Among 14 crystals with the wurtzite structure, we want one with a band gap of 0.61 eV, give or take 0.09 eV. The calculations use PBEsol in FLEUR and treat one candidate per run. Before these calculations, the structures had been relaxed with r2SCAN.

To guide the choice, here is the mean atomic mass of every candidate, known before the search.

```
candidate  mean atomic mass (u)
AlAs                       51.0
InP                        72.9
PtS                       113.6
MgO                        20.2
InSb                      118.3
MnO                        35.5
BP                         20.9
CdTe                      120.0
InAs                       94.9
NbN                        53.5
GaSb                       95.7
GaP                        50.3
ZnTe                       96.5
GeC                        42.3
```

To choose the next candidate, the workflow relies on earlier results for crystals with the wurtzite structure: in these, a higher mean atomic mass mostly comes with a smaller band gap.

1. We start with AlAs, which gives 1.61 eV.
2. That is too high, so the next candidate has a higher mean atomic mass: InAs, with 94.9 u. It gives 0.00 eV.
3. Fitting a straight line to the last two results places the target at a mean atomic mass of about 78.3 u. InP, at 72.9 u, is the closest of those left, and its result is 0.56 eV.

Since this matches 0.61 eV within the tolerance, the search ends with this crystal.